We want the share of Cl replaced by Br at which Li6VCl8 (Fm-3m) has a transverse speed of sound of 2.084 km/s, to within 0.060 km/s. To find it we run PET-OMat-S in UPET 0.3.1 at several settings. Runs are possible only at 25, 50, 87.5 and 100 %.

At 100 % the result is 1.925 km/s. With the first run at an end of the range and its value too low, there is just one side left to search. Next in line is 50 %, giving 2.277 km/s.

The linear estimate from the two latest results is about 77 %. At 87.5 %, the nearest available setting, the result is 1.973 km/s. Between the neighbouring settings 50 % and 87.5 % the result passes through 2.084 km/s, but neither run lands within the tolerance. The nearest is 87.5 % with 1.973 km/s. A straight line between the two results puts the crossing at about 74 %. No setting is found.